Biaxial strain in the (001) plane required for a target minimum direct gap in LiGaSeS (I2_12_12_1)

At which biaxial strain in the (001) plane does the minimum direct gap of LiGaSeS (I2_12_12_1) come to 4.456 eV, within 0.005 eV? Calculations with G0W0@HSE06 in VASP answer this. Before these calculations, the structures were relaxed with r2SCAN. The available settings are limited to -1.5, -0.75, 0, +0.75 and +1.5 %, and no runs are possible between or beyond them.

The first run, at 0 %, gives 4.476 eV.

The result is too high. To see which way to move, a second run is made at +0.75 %, giving 4.453 eV.

That is within the accepted range of the target, so the search finishes here.